For Si7SnC8 (Pm), the biaxial strain in the (001) plane giving an in-plane stress of 6.817 GPa within 0.800 GPa is sought by calculation (PET-OMAD-S, UPET). Runs can be set up at -1.5, -0.75, +0.75 and +1.5 %. Intermediate settings are not possible.

At −1.5 % the first run gives −8.080 GPa. Value too low at this point. Because more stretching needs more tensile stress, the correction points toward +0.75 %. Run at +0.75 %: 3.742 GPa. Straight-line estimate: +1.34 %. Next run at the nearest available setting, +1.5 %. Result 7.304 GPa. That meets the target 6.817 GPa within tolerance. Search stopped after three runs.

The table gives every run in order of execution.

```
strain (%)	in-plane stress (GPa)
-1.5	-8.080
0.75	3.742
1.5	7.304
```